# Share of Hf replaced by Si needed for a given volume per atom in Hf3GeO8 (C2/m)

At what share of Hf replaced by Si is the volume per atom of Hf3GeO8 (C2/m) equal to 10.79 Å³, within 0.20 Å³? PBE calculations in GPAW 26.7.0 give the answer. The search is limited to 0, 33.3, 66.7 and 100 %, as runs at other settings are not possible.

The first run, at 0 %, gives 12.09 Å³.

Starting at the extreme setting left a value that is too high. Every remaining setting lies on one side. The next run uses 66.7 % and gives 9.64 Å³.

A straight line through the two latest runs points to about 35 %. The run at 33.3 %, closest to it, gives 10.79 Å³.

This meets the target of 10.79 Å³ within the tolerance, and the search ends after three runs.

The table below lists all runs in the order they were made.

```
share replaced (%),volume per atom (Å³)
0,12.09
66.7,9.64
33.3,10.79
```